Problem: find the strain along [11-20] under uniaxial stress for which the transverse strain of AlBPN (P-6m2) equals 0.31 % within a tolerance of 0.04 %. Calculations use PBE+D3(BJ) in Quantum ESPRESSO. Consider only -2, -1, +1 and +2 %, since runs at any other setting are not possible here.

At -1 %, the calculation yields 0.17 %.

With the value too low, the next setting is chosen on the side indicated by the fact that a crystal that is stretched in one direction usually shrinks across it. This is -2 %, and the result is 0.34 %.

This lies within the tolerance, and the search ends.